## Search for the biaxial strain in the (0001) plane that gives SrSb2O6 (P-31m) a target band gap

At which biaxial strain in the (0001) plane does SrSb2O6 (P-31m) have a band gap of 2.84 eV? A deviation of up to 0.03 eV is accepted. The search uses LDA calculations run in FLEUR MaX-R8.1. Each crystal structure was first relaxed with PBE. The present values were calculated afterwards. Runs are possible only at the following settings: -3.6, -2.4, -1.2 and 0 %.

At 0 %, the first run gives 2.63 eV. Step one took the extreme setting. The value came out too low. This leaves settings on a single side. −2.4 % is chosen next. The result is 3.07 eV. A linear estimate from the last two runs gives about −1.1 %. The closest setting available is −1.2 %. The run there gives 2.85 eV. The tolerance is met. The search concludes with three runs in total.